Goal: find the biaxial strain in the (001) plane at which GeO2 (rutile) has a strain normal to the plane of -0.6 %, within 0.1 %. We use rigid-ion Morse calculations in LAMMPS. Values are available at -1, -0.5, +0.5 and +1 %. Other settings have no entries.

First run: at -0.5 %, 0.3 %.

Because a crystal that is stretched in a plane usually gets thinner across it, a value that is too high calls for a move to +1 %. The run with +1 % gives -0.6 %.

The target is met at +1 %, with -0.6 %, after two runs.